For Ga3InO6 (R3), we search for the share of Ga replaced by Al at which the lattice parameter c equals 13.627 Å within 0.020 Å. All runs use PBEsol in VASP. Only 0, 33.3, 66.7 and 100 % are available as settings for the runs.

At 100 %, the first calculation yields 13.322 Å. We start at the end of the available settings, and the value comes out too low. The remaining settings all lie on one side, so we take 33.3 % next and find 13.640 Å. The result meets the target 13.627 Å within the tolerance, and we stop here after two runs.